The goal was to identify which of 12 crystals of three elements has a minimum direct gap of 4.4 eV to within 0.2 eV. For this purpose, the minimum direct gap was calculated with G0W0@PBE in VASP, one candidate after another. The structures entering the calculations were taken from an earlier relaxation with PBEsol. The mean atomic mass of each candidate is already known and is listed in the following table.

| candidate | structure | mean atomic mass (u) |
|---|---|---|
| YAlO3 | P3m1 | 32.78 |
| ScInN2 | R3m | 46.95 |
| YTaO4 | P-4m2 | 55.64 |
| ZrCoAs | half-Heusler | 75.03 |
| TiZnO3 | R3c | 32.25 |
| SiPbC2 | P-4m2 | 64.83 |
| ScInO3 | R-3 | 41.55 |
| YNiSb | half-Heusler | 89.79 |
| BeCdF4 | Cmmm | 32.90 |
| ZnSO4 | F-43m | 26.91 |
| Hf3TiO8 | P-4m2 | 59.28 |
| AlCoO3 | R-3 | 26.78 |

Among crystals of three elements, earlier results indicate that a higher mean atomic mass is mostly accompanied by a smaller minimum direct gap. This relation was used to select the next candidate. The initial calculation, for BeCdF4, gives 7.5 eV. This is above the target, so we turned to a crystal with a higher mean atomic mass, namely Hf3TiO8 (59.28 u), which gives 4.0 eV. A straight line through the last two results puts the target at a mean atomic mass of about 56.27 u. Of the candidates left, YTaO4 comes nearest, with 55.64 u. It gives 4.1 eV. The value falls short of the target, and we therefore selected ScInN2, whose mean atomic mass of 46.95 u is lower. Its calculation gives 2.0 eV. Unexpectedly in light of the rule of thumb, ScInN2 brings the value further from the target, implying that more than the mean atomic mass is involved. We then continued the search. As the value lies below the target, the search continued with ScInO3, which has a lower mean atomic mass of 41.55 u and gives 4.5 eV. The crystal thus meets the target of 4.4 eV within the tolerance and is the one the search was aimed at.